We look for the biaxial strain in the plane normal to [001] that gives CdS (zinc blende) a pressure of 1.1 GPa, within 0.1 GPa. Each run is a PBEsol calculation in the unnamed code. The available settings are -3, -2.5, -2, -1.5, -1, -0.5, +1, +2 and +2.5 %. No other values can be used.

At +2 %, the first run gives -0.6 GPa. The current value is too low. Because stretching a crystal lowers the pressure in it, the next setting is -1.5 %. This run gives 0.5 GPa. A straight line through the last two runs reaches the target at about -3.41 %. The nearest available setting is -3 %. It gives 1.1 GPa. This lies within the tolerance. The search took three runs.